I wanted to find the thickness of a film with (110) faces at which ThSiO4 (I4_1/amd) has a minimum direct gap of 5.30 eV, give or take 0.03 eV, and used HSEsol in the unnamed plane-wave code to get there. The crystal structures come from a prior r2SCAN relaxation. For this I'm restricted to runs at 5, 7.6, 10.1 and 12.6 Å.

First I tried 12.6 Å. That gives 5.83 eV. With the first run placed at one end of the range of settings and its result too high, all remaining candidates lie on a single side. Among them, 10.1 Å comes next, and it gives 5.76 eV. Right direction, not far enough. Going on to 7.6 Å gives 5.62 eV. That step went the right way but not far enough, so I went further, to 5 Å. It gives 5.31 eV. That falls inside the tolerance, and the search took four runs in total.